Search across 9 crystals that contain oxygen. Target density: 10.473 g/cm³ ± 0.100 g/cm³. Each candidate is run with PET-MAD-S 1.6 in UPET.

Known mean atomic mass for each candidate:

```
candidate,mean atomic mass (u)
Ca3SiO (Pm-3m),32.86
LiNO3 (R-3c),13.79
MgMoO4 (I4_1/a),30.71
Si3GeO8 (Pmmm),23.74
Ba2TiSi2O8 (P4bm),38.98
TaVO5 (Pm),44.56
MgTi2O5 (Cmcm),25.00
HfO2 (Pca2_1),70.16
GeO2 (C2/m),34.88
```

Among crystals that contain oxygen, earlier results link a higher mean atomic mass to a higher density in most cases. The search uses this to pick the next candidate.

Starting point Si3GeO8, result 4.821 g/cm³.

This lies below the target. A crystal with a higher mean atomic mass is tried next: HfO2, at 70.16 u. The result is 10.458 g/cm³.

This crystal is the one the search was looking for.